The question addressed here is at which pressure the minimum direct gap of LiH3CO3 (Pna2_1) comes to 5.876 eV within 0.007 eV. Calculations with r2SCAN+D3(BJ) in the unnamed plane-wave code provide the answer. Runs can be carried out at 0, 1, 2 and 4 GPa, and at no other setting.

The first run, at 1 GPa, gives 5.854 eV.

The result lies below the target. Since one run alone does not indicate the direction, a second run follows at 2 GPa, giving 5.812 eV.

The last step moved in the wrong direction, so the next run is made on the other side, at 0 GPa. It gives 5.890 eV.

The search ends without a setting that satisfies the tolerance. The results for 0 GPa and 1 GPa, adjacent among the available settings, bracket the target of 5.876 eV without falling within the tolerance of it. The closest result is 5.890 eV, obtained with 0 GPa. A straight line between the two results meets the target near 0.4 GPa.